### Share of Pt replaced by Au that gives Pt (fcc) the wanted bulk modulus

At which share of Pt replaced by Au does the bulk modulus of Pt (fcc) come to 224.64 GPa? The answer is found by calculations with PBEsol in VASP. A deviation of up to 6.00 GPa is accepted. Runs are possible only at the following settings: 0, 25, 50, 75 and 100 %.

Run one uses 0 %. It yields 289.99 GPa. With 25 %, the second run gives 257.69 GPa. It is chosen because the first run, made at the end of the range, gave a value that is too high. Only one side of the range was left to search. Fitting a straight line to the last two runs gives an estimate of 51 %. The run is made at 50 %, the nearest available setting. The result is 227.81 GPa. The target of 224.64 GPa is reached within the tolerance. The search stops after three runs.